Which of these 13 crystals that contain calcium has a minimum direct gap of 3.745 eV, within 0.200 eV? We find out by calculating one candidate after another with HSEsol in VASP. The crystal structures were relaxed beforehand with r2SCAN, a different method from the one used here. Known beforehand, the mean atomic mass of the candidates:

```
candidate         structure  mean atomic mass (u)
Ca3BiN                Pm-3m                    69
RbCaF3     cubic perovskite                    37
CaZn2Sb2              P-3m1                    83
CaMgBiF              P4/nmm                    73
CaCN2                  R-3m                    20
CaTiO3                 Pnma                    27
CaBe2P2               P-3m1                    24
CaTiPb2O6              P4mm                    60
CaSnO3     cubic perovskite                    41
CaCdBiF              P4/nmm                    95
CaZr2PbO6              Cmmm                    53
BaCaTi2O6            P4/mmm                    37
Ca2TaAlO6             Fm-3m                    38
```

The choice is guided by earlier results for crystals that contain calcium, in which a higher mean atomic mass mostly meant a smaller minimum direct gap.

1. We start with BaCaTi2O6, which gives 3.465 eV.
2. The value falls short. A lower mean atomic mass should help, so CaTiO3, at 27 u. It gives 3.765 eV.

This crystal meets the condition, and the search ends here.